Searching films that contain magnesium for a chosen electron affinity

The search covers 15 films that contain magnesium, looking for one with an electron affinity of 2.36 eV, within 0.09 eV. Each candidate is calculated separately with LDA in VASP. From earlier calculations, the band gap of each candidate is already known:

| candidate | crystal structure | film | band gap (eV) |
|---|---|---|---|
| MgTe(10-10) | wurtzite | 11.9 Å | 2.43 |
| MgO(001) | rock salt | 8.3 Å | 3.72 |
| Mg3ZnS4(110) | P4/mmm | 7.6 Å | 1.17 |
| Mg4SiGe(101) | P4/mmm | 3.6 Å | 0.65 |
| MgSnN2(11-20) | R3m | 10.1 Å | 0.17 |
| Mg2ZnCdO4(11-20) | P3m1 | 6.6 Å | 1.77 |
| MgGeN2(100) | Pna2_1 | 8.2 Å | 1.38 |
| MgZn2SeS2(010) | – | 12 Å, Se at the surface | 2.12 |
| Mg4Se3S(11-20) | R3m | 6.2 Å | 2.62 |
| MgZn2S3(010) | Cm | 5.7 Å | 2.52 |
| MgGaInO4(11-20) | R3m | 8.3 Å | 1.86 |
| MgZn4S5(11-20) | R3m | 3.8 Å | 2.73 |
| MgSnSeS(11-20) | R3m | 5.9 Å | 1.58 |
| MgHgS2(11-20) | R3m | 8.1 Å | 1.68 |
| MgSiO3(10-11) | R-3 | 15.6 Å | 3.47 |

The search is guided by earlier results for films that contain magnesium, in which a larger band gap usually came with a smaller electron affinity.

The first candidate is Mg4SiGe(101), with an electron affinity of 3.03 eV.

The value is above the target, so the next choice is MgGeN2(100), with a larger band gap of 1.38 eV, and it gives 3.74 eV.

The value for MgGeN2(100) moves the wrong way, showing that more than band gap matters. The search carries on. Since the result is too high, the search turns to MgZn4S5(11-20), whose band gap is larger at 2.73 eV. Its result is 3.49 eV.

Since the result is too high, the search turns to MgO(001), whose band gap is larger at 3.72 eV. Its result is 1.79 eV.

A straight line through the last two results puts the target at a band gap of about 3.39 eV. Of the crystals left, MgSiO3(10-11) comes nearest, at 3.47 eV, and gives 2.37 eV.

That matches the target of 2.36 eV within the tolerance, so the search ends with this crystal.